We looked for the biaxial strain in the (001) plane at which Li3Ag2F5 (Immm) has a strain normal to the plane of 1.4 %, to within 0.1 %, using PBEsol in the unnamed plane-wave code. The possible settings were -1.6, -0.8, +0.8 and +1.6 %, and runs were restricted to these.

Starting at +0.8 %, we obtained -0.6 %. Because a crystal that is stretched in a plane usually gets thinner across it and the last result was too low, the next setting followed directly: -0.8 %. Its run gave 0.7 %. Drawing a straight line through the last two results put the target near -1.66 %. The closest setting we could use was -1.6 %. It gave 1.4 %. That result met the target of 1.4 %, and no further runs were made.